### Locating a wanted entropy at 298 K among crystals that contain gallium

This entry identifies which of 11 crystals that contain gallium has an entropy at 298 K of 29.90 J/(K·mol of atoms), within 0.80 J/(K·mol of atoms). It calculates the entropy at 298 K for one candidate at a time with PET-OMAD-S in UPET.

The following table gives the mean nearest-neighbour distance of each candidate from earlier calculations.

<table>
<tr><th>candidate</th><th>mean nearest-neighbour distance (Å)</th></tr>
<tr><td>Ga3InP4 (P-4m2)</td><td>2.385</td></tr>
<tr><td>Ga2CoRu (P4/mmm)</td><td>2.516</td></tr>
<tr><td>ScGaCu2 (Heusler)</td><td>2.641</td></tr>
<tr><td>Ti3GaN4 (Pm-3m)</td><td>2.108</td></tr>
<tr><td>Ga4SbAs3 (I-42m)</td><td>2.478</td></tr>
<tr><td>AlGa2Cu3O6 (C2/m)</td><td>1.875</td></tr>
<tr><td>Ga3AlAs4 (P-4m2)</td><td>2.454</td></tr>
<tr><td>Al2GaInP4 (P-42m)</td><td>2.392</td></tr>
<tr><td>GaInP2 (P3m1)</td><td>2.408</td></tr>
<tr><td>GaSb (R-3m)</td><td>2.558</td></tr>
<tr><td>AlGaO3 (R3c)</td><td>1.886</td></tr>
</table>

Earlier results for crystals that contain gallium show that those with a larger mean nearest-neighbour distance mostly have a higher entropy at 298 K. This guides the choice of candidates.

ScGaCu2 comes first and gives 36.22 J/(K·mol of atoms). Since the value lies above the target, the search picks Ga3AlAs4, whose mean nearest-neighbour distance of 2.454 Å is smaller. It gives 32.44 J/(K·mol of atoms). A straight line through the last two results puts the target at a mean nearest-neighbour distance of about 2.328 Å. Among the remaining candidates, Ga3InP4 comes nearest (2.385 Å) and gives 28.64 J/(K·mol of atoms). The last two results, joined by a straight line, point to a mean nearest-neighbour distance of about 2.408 Å. GaInP2 (2.408 Å) lies nearest and gives 30.25 J/(K·mol of atoms). This crystal meets the target of 29.90 J/(K·mol of atoms), so no further candidate follows.